The question here is at which share of Sb replaced by As the density of AlGaIn2Sb4 (Cm) reaches 5.23 g/cm³, within 0.01 g/cm³. We answer it with PBEsol calculations in Quantum ESPRESSO. The settings available for a run are 0, 25, 50, 75 and 100 %, and nothing in between.

The first run, at 0 %, gives 5.34 g/cm³. With the first run at the end of the range already too high, every remaining candidate lies on one side. The workflow picks 50 % and obtains 5.26 g/cm³. From the last two runs, a linear estimate lands at about 69 %. The closest setting we have is 75 %. There the value is 5.19 g/cm³. Between 50 % and 75 %, two adjacent settings, the result crosses 5.23 g/cm³, but neither lands within the tolerance. The nearest result is 5.26 g/cm³, from 50 %. Interpolating linearly between them gives an estimate of about 61 %.

Here is the full list of runs described above, from first to last.

| share replaced (%) | density (g/cm³) |
|---|---|
| 0 | 5.34 |
| 50 | 5.26 |
| 75 | 5.19 |